### Sulfur-doped crystals: which one has the wanted substitution energy

We look for a substitution energy of 0.688 eV, within 0.100 eV, among 8 sulfur-doped crystals. One crystal is calculated at a time. The method is MACE-MPA-0+D3(BJ), and the program is MACE 0.3.16. Each candidate has a known change in volume per atom from previous calculations. The table shows these values.

| candidate | crystal structure | defect | change in volume (%) |
|---|---|---|---|
| Sc2BiSbTe2Se4 | P1 | S-doped, cell of 30 atoms | -0.9 |
| Al2Se2BrCl | Pmm2 | S-doped, −1.2% biaxial strain in the (001) plane, cell of 24 atoms | 0.2 |
| Ga4Sb2AsP | Pm | S-doped, cell of 32 atoms | 0.5 |
| Sr3P4 | Fdd2 | S-doped, cell of 28 atoms | 0.4 |
| SnSe2 | CdI2 type | S-doped, cell of 27 atoms | -0.9 |
| Si2N2O | Cmc2_1 | S-doped, cell of 30 atoms | 2.4 |
| TiSi5N8 | Pm | S-doped, cell of 28 atoms | 2.9 |
| Ca2Ga2O5 | Ima2 | S-doped, cell of 36 atoms | 4.8 |

Candidates are chosen with one trend in mind. In earlier results for sulfur-doped crystals, those with a larger change in volume per atom mostly show a higher substitution energy.

The search starts with S-doped Sr3P4. The result is -0.845 eV. This lies below the target. Next is S-doped Si2N2O, whose change in volume per atom is larger, at 2.4 %. Its result is 3.279 eV. A linear estimate from the last two results points to a change in volume per atom near 1.1 %. The closest remaining candidate is S-doped Ga4Sb2AsP (0.5 %). Its result is -0.243 eV. The search ends here without a match. Based on the results so far and the rule that guided the search, the wanted crystal should have a change in volume per atom between 0.5 % and 2.4 %. None of the untried candidates falls in that range. The closest result was that of S-doped Ga4Sb2AsP, at -0.243 eV.